At what strain along [0001] under uniaxial stress does the mean nearest-neighbour distance of Al3GaO6 (R3) come to 1.8741 Å? A result within 0.0004 Å is accepted, and each run is made with PET-MAD-S 1.6 in UPET. Only a limited set of settings is available for the calculations, namely 0, +1, +2 and +3 %.

At 0 %, the calculation yields 1.8685 Å. It is known that stretching a crystal usually moves its atoms apart. With the current value too low, the setting is therefore moved to +1 %, and 1.8712 Å is obtained. From a linear estimate based on the last two results, the target should be reached near +2.1 %. The run is therefore made at +2 %, the closest setting available, and 1.8739 Å is obtained. The result agrees with the target within the tolerance, so the search is stopped after three runs.